The question here is at which share of Ge replaced by C the lattice parameter a of Si5Ge3Sn2 (Cm) reaches 11.721 Å, within 0.090 Å, and we answer it with PBEsol calculations in CP2K. Keep in mind, though, that runs are possible at 0, 33.3, 66.7 and 100 % and nowhere in between.

We start at 66.7 %, which gives 12.407 Å. That is too high, and from a single run we can't tell which way to move, so the second run goes at 0 %. It gives 13.534 Å. That step went the wrong way, so the next run is at 100 % on the other side, giving 11.783 Å. This lands close enough to 11.721 Å, so we are done after three runs.

To keep track of everything, the table below collects every run described above, in the order it was made.

| share replaced (%) | a (Å) |
|---|---|
| 66.7 | 12.407 |
| 0 | 13.534 |
| 100 | 11.783 |